Tuning the volume per atom of ZnCd2Hg3Te3S3 (Cm) by varying the biaxial strain in the (001) plane

Using LDA in CP2K 2026.2, we searched for the biaxial strain in the (001) plane at which the volume per atom of ZnCd2Hg3Te3S3 (Cm) came to 28.050 Å³, within 0.030 Å³. Calculations could be done only for the settings -1, -0.5, 0, +0.5 and +1 %, and no values between or beyond these were available.

The first setting tried was −1 %, and the result was 27.566 Å³. At this point the value was too low. From physics, stretching a crystal usually gives it more volume. Following this, −0.5 % was run next and gave 27.728 Å³.

A linear estimate from the last two runs put the target at about +0.49 %. The closest setting available was +0.5 %, and the run there gave 28.055 Å³. This met the target of 28.050 Å³ within the tolerance, so the search was complete.